**The band gap of crystals that contain lithium: locating a match**

We look for a crystal with a band gap of 1.54 eV within 0.20 eV among 10 crystals that contain lithium. Each candidate gets its own HSE06 calculation in VASP 6.6.1. The table below lists the mean nearest-neighbour distance for each candidate, taken from earlier calculations.

```
candidate   structure  mean nearest-neighbour distance (Å)
Li2AlPd         F-43m                               2.6285
Li2MoO4        spinel                               1.8720
BaLiCuO2         Imma                               1.9842
KLiMgTe2        I-4m2                               3.0111
LiInSe2          R-3m                               2.7670
LiInS2           R-3m                               2.6374
Li2AlPt         F-43m                               2.6013
Sr2LiAuO4      P4/mmm                               2.1678
Li2Ga2TeS3         C2                               2.3665
Li6PIO5         F-43m                               1.8701
```

We let earlier results guide the choice: for crystals that contain lithium, the band gap is mostly smaller where the mean nearest-neighbour distance is larger.

LiInS2 comes first. Its band gap is 2.67 eV.

That is too high, so we take a crystal with a larger mean nearest-neighbour distance: LiInSe2, with 2.7670 Å. It gives 1.67 eV.

That matches the target 1.54 eV within the tolerance, and the search stops at this crystal after two runs.